Here we ask which of 10 crystals that contain molybdenum comes within 0.1 ×10⁵ m/s of a Fermi velocity of 5.9 ×10⁵ m/s. Calculations with LDA in SIESTA 5.4.2 are run for one candidate after another. From earlier calculations, we already know the mean nearest-neighbour distance of each candidate. The table below lists these values.

| candidate | mean nearest-neighbour distance (Å) |
|---|---|
| TiNbMo2 (Imm2) | 2.6816 |
| Al2CoMo (P4/mmm) | 2.4833 |
| TaW2Mo (P4/mmm) | 2.7338 |
| WMoN2 (Pmm2) | 2.1519 |
| IrMo (WC type) | 2.7134 |
| MoAsI (R3m) | 2.6149 |
| WMo3 (P2/m) | 2.7027 |
| MoN (zinc blende) | 1.9868 |
| TiCo2Mo (Cmmm) | 2.5526 |
| CuMo (WC type) | 2.6260 |

For crystals that contain molybdenum, earlier results point to a simple trend: the mean nearest-neighbour distance and the Fermi velocity tend to rise together, so a larger mean nearest-neighbour distance mostly means a higher Fermi velocity. That trend guides our choice.

We begin with WMoN2, which gives 5.7 ×10⁵ m/s.

That is too low, so next we take a crystal with a larger mean nearest-neighbour distance: Al2CoMo, whose mean nearest-neighbour distance is 2.4833 Å. It gives 4.0 ×10⁵ m/s.

With Al2CoMo we ended up further from the target, contrary to the rule of thumb. Clearly mean nearest-neighbour distance does not decide everything, and we continue. We are too low, which points to a crystal with a larger mean nearest-neighbour distance. With 2.7134 Å, IrMo fits, and it gives 5.9 ×10⁵ m/s.

With that, this crystal meets the target of 5.9 ×10⁵ m/s, and no further candidates need checking.